To establish the biaxial strain in the (001) plane that gives ZrSi2O6 (C222) a strain normal to the plane of 2.917 %, within 0.300 %, a series of PBEsol calculations is run in VASP 6.6.1. Calculations are available only at -2.4, -1.2, +1.2 and +2.4 %.

A first calculation at +1.2 % yields -1.573 %. Because a crystal that is stretched in a plane usually gets thinner across it, a value that is too low points to -1.2 % as the next setting. This run gives 1.542 %. A linear estimate from the last two runs places the target at about -2.3 %. The run is made at -2.4 %, the nearest available setting, and gives 3.056 %. The value is thus close enough to the target of 2.917 %, and the search concludes.